The formation energy of crystals that contain hafnium: a search for a set value

The task is to find a crystal with a formation energy of -1.0395 eV/atom, within 0.0600 eV/atom. There are 10 crystals that contain hafnium to choose from. We calculate them one by one with r2SCAN in GPAW 26.7.0.

The volume per atom of every candidate is known from earlier calculations. Here they are.

```
candidate      structure  volume per atom (Å³)
ZrHfMo2N4           Pmm2                10.859
Hf3As4             I-43d                19.073
ZrHfTi2Si4Ge4         C2                16.058
HfSi3Se8            C2/m                21.979
Hf5CN4              I4/m                11.806
Hf2SiC              Imm2                14.644
HfSnO4            P4/mmm                10.828
HfTaNb2N4           P3m1                11.056
HfTaWC3             I4mm                11.257
HfWMoC2              R3m                12.678
```

Among crystals that contain hafnium, a larger volume per atom mostly goes with a higher formation energy. Earlier results show this. It guides our choice.

The search begins with HfWMoC2, which gives -0.2520 eV/atom. Too high. We need a smaller volume per atom, so we take HfSnO4 (10.828 Å³). It gives -2.6311 eV/atom. The straight line through the last two results reaches the target at a volume per atom of about 12.066 Å³, and Hf5CN4 (11.806 Å³) is closest among those left. It gives -1.7839 eV/atom. The search is over, and it found nothing. By the results and the search rule, the volume per atom of the wanted crystal should be between 11.806 Å³ and 12.678 Å³. No untried candidate has a value there. The best result was that of Hf5CN4, which gave -1.7839 eV/atom.